For InAgSe2 (I-42d), the strain along [001] under uniaxial stress was sought at which the median optical transition energy equals 4.120 eV to within 0.007 eV, using VASP 6.6.1 with r2SCAN. Only the settings 0, +0.8, +1.6 and +2.4 % can be used for the runs.

Starting at 0 % gave 4.173 eV.

The first run was made at the extreme end of the available settings, and its result was too high. Only settings on one side therefore remain, and +1.6 % was taken next. It gave 4.105 eV.

As the results at 0 % and +1.6 % fall on either side of the target, +0.8 % was calculated next and gave 4.139 eV.

Between +0.8 % and +1.6 %, two adjacent settings, the target of 4.120 eV is crossed, but neither result is close enough to it. The nearest value is 4.105 eV, for +1.6 %. By linear interpolation, the target would be reached at about +1.25 %.